The question is at which biaxial strain in the (001) plane the density of BaTiO3 (Amm2) comes to 5.667 g/cm³, within 0.006 g/cm³. It was answered by calculations with SevenNet-l3i5 using SevenNet. The settings available for the runs are limited to 0, +0.5, +1 and +1.5 %.

The first run, at 0 %, gave 5.706 g/cm³.
Because stretching a crystal usually lowers its density, a value that is too high indicates on which side the next setting should lie. Accordingly, +1 % was tried, with a result of 5.623 g/cm³.
By a linear estimate, the target is reached at about +0.47 %. The run at the nearest setting, +0.5 %, yielded 5.665 g/cm³.
The value agrees with the target of 5.667 g/cm³ within the tolerance, and the search was therefore stopped after three runs.